You want to know which of 14 crystals that contain hafnium comes to a formation energy of -1.06 eV/atom, give or take 0.10 eV/atom. I work through them one at a time with r2SCAN in VASP 6.6.1.

From earlier calculations, the candidates have the following values of mean nearest-neighbour distance.

```
candidate,structure,mean nearest-neighbour distance (Å)
ZrHfTi2S8,C222,2.440
HfWO4,Cmmm,2.031
Ba3HfSn2O9,P4/mmm,2.237
LiHf2FeO6,Amm2,1.945
ZrHfO4,I4_1/a,2.052
HfSnS4,Pc,2.545
LaHf2TaO8,I-4,2.006
Hf3SnO8,Amm2,2.034
ZrHf4Ti3O4,Cm,2.219
HfTaWN3,P3m1,2.195
Hf3Pt4,I4/mmm,2.727
HfWC2,P-6m2,2.144
Zr2Hf2O,P4/mmm,2.434
Ca2HfO4,Pbam,2.159
```

The choice follows a trend from earlier results for crystals that contain hafnium: a larger mean nearest-neighbour distance mostly comes with a higher formation energy. I start with ZrHf4Ti3O4, which gives -1.92 eV/atom. Since the result lies below the target, I pick Zr2Hf2O, whose mean nearest-neighbour distance is larger at 2.434 Å. It gives -1.18 eV/atom. Going by a straight line through the last two results, the target lies near a mean nearest-neighbour distance of 2.469 Å. The closest remaining candidate is ZrHfTi2S8, at 2.440 Å, which gives -1.50 eV/atom. The result for ZrHfTi2S8 moves away from the target, against the rule of thumb, so the mean nearest-neighbour distance is not all that counts. Since the result lies below the target, I pick HfSnS4, whose mean nearest-neighbour distance is larger at 2.545 Å. It gives -0.97 eV/atom. This lies within the tolerance, so the search ends with this crystal after four runs.